Here we have 16 crystals that contain carbon, and we look for one with a longitudinal speed of sound of 5.389 km/s, within 0.100 km/s. The longitudinal speed of sound is calculated for one candidate at a time with PET-OMat-S in UPET. Before we start, the table shows the known mean atomic mass of every candidate.

| candidate | structure | mean atomic mass (u) |
|---|---|---|
| Ta6VSiC4 | P-6m2 | 101.06 |
| Si12Sn3C | P3m1 | 44.07 |
| ScGa3C3 | P6_3/mmc | 41.45 |
| Sc4C3 | R-3m | 30.84 |
| NbCr2Al2MoC2 | P3m1 | 46.35 |
| Nb2RuC | P6_3/mmc | 74.72 |
| Si4PbC5 | Cm | 37.96 |
| Ti2WSiC4 | P3m1 | 44.46 |
| ZrHf2C2N | P2/m | 81.04 |
| Ti6CrGeC4 | P-6m2 | 38.32 |
| Zr3Ta2CN4 | Amm2 | 70.36 |
| Si14SnC | P-42m | 32.74 |
| Ti3CdC | Pm-3m | 53.60 |
| NbVCN | P3m1 | 42.47 |
| Hf2Nb4C3 | C2/m | 84.96 |
| ScVC2 | R-3m | 29.98 |

For crystals that contain carbon, a higher mean atomic mass mostly goes with a lower longitudinal speed of sound, as earlier results show. That helps us decide which candidate to try. Our first candidate, Ti6CrGeC4, gives 7.985 km/s. Since the result is too high, the next candidate should have a higher mean atomic mass. We take ZrHf2C2N (81.04 u) and get 6.543 km/s. We are above the target, which points to a higher mean atomic mass. The next candidate is Ta6VSiC4, with a mean atomic mass of 101.06 u, and it gives 5.338 km/s. This crystal meets the target of 5.389 km/s, so no more candidates need to be checked. In total the search took three runs.